Which biaxial strain in the (010) plane gives NiCuAg4Sn2 (Pm) a volume per atom of 16.295 Å³, within 0.030 Å³? Runs with PBEsol in VASP 6.6.1 are used to find it. Runs are available only at -3.6, -2.4, -1.2 and 0 %.

The first setting is 0 %. It gives 16.490 Å³. So far the result is too high. Because stretching a crystal usually gives it more volume, the search moved to -2.4 %. That run gave 16.129 Å³.

A straight line through the last two results meets the target near -1.3 %. The run at -1.2 % gives 16.307 Å³. No further runs are needed. The tolerance is met.

The runs are summarized in the table below. They appear in the order in which they were carried out.

```
strain (%),volume per atom (Å³)
0,16.490
-2.4,16.129
-1.2,16.307
```